For TiMo3Ge8 (Pm), the share of Mo replaced by W is sought at which the density equals 10.4 g/cm³ within a tolerance of 0.1 g/cm³. The calculations use PBEsol in Quantum ESPRESSO. At settings other than 0, 33.3, 66.7 and 100 %, no runs could be done.

The calculation at 33.3 % serves as a starting point and gives 8.9 g/cm³. The value lies below the target. To establish the direction of change, a further run is made at 66.7 %, which yields 9.6 g/cm³.

The direction was correct, the step too small. Continuing to 100 % gives 10.4 g/cm³. This lies within the tolerance, and the search ends after three runs.